Runs with PET-MAD-S 1.6+D3(BJ) in UPET 0.3.1 determine at which share of P replaced by Sb the mean nearest-neighbour distance of BP (zinc blende) equals 2.090 Å, within 0.008 Å. The search is limited to the settings 0, 25, 50, 75 and 100 %.

We start at 50 % and obtain 2.063 Å. To find the direction after a result below the target, we run at 100 % and obtain 2.262 Å. The results at 50 % and 100 % lie on either side of the target. A run at 75 %, between them, yields 2.105 Å. Both neighbouring settings, 50 % and 75 %, miss the tolerance, although their results lie on either side of the target of 2.090 Å. Of the two, 75 % is closer, with 2.105 Å. A linear estimate puts the target at about 66 %.

All runs described above appear in the table below, in the order in which they ran.

| share replaced (%) | mean nearest-neighbour distance (Å) |
|---|---|
| 50 | 2.063 |
| 100 | 2.262 |
| 75 | 2.105 |